A band gap of 2.80 eV is wanted, within 0.08 eV. The candidates are 12 crystals that contain aluminium. Each is calculated in turn, with PBE+D3(BJ) in VASP 6.6.1. Values of formation energy from earlier calculations are available for all candidates. They are shown here.

| candidate | structure | formation energy (eV/atom) |
|---|---|---|
| Al2BiBr | Cm | -0.118 |
| Al2HgSiO6 | P-3m1 | -2.028 |
| AlBiO3 | R3c | -2.195 |
| Li3Al2GaS6 | C2 | -1.088 |
| Al2GaInTeSe3 | Cm | -0.516 |
| Al4TeSe2S | P3 | -0.615 |
| Al3B5N8 | P3m1 | -0.567 |
| Al2BiAs | R3m | -0.062 |
| AlGaTl2Se3S | P3m1 | -0.355 |
| KAlTe2 | Amm2 | -0.461 |
| TiAlPd4I2 | Imm2 | -0.532 |
| AlAuSeS | R3m | -0.426 |

For crystals that contain aluminium, earlier results indicate that a higher formation energy mostly goes with a smaller band gap. The candidates are chosen with this in mind.

The search begins with TiAlPd4I2. It gives 0.00 eV. This is too low. So a crystal with a lower formation energy is taken next: AlBiO3, with -2.195 eV/atom. It gives 2.83 eV. With this crystal, the search is complete after two runs.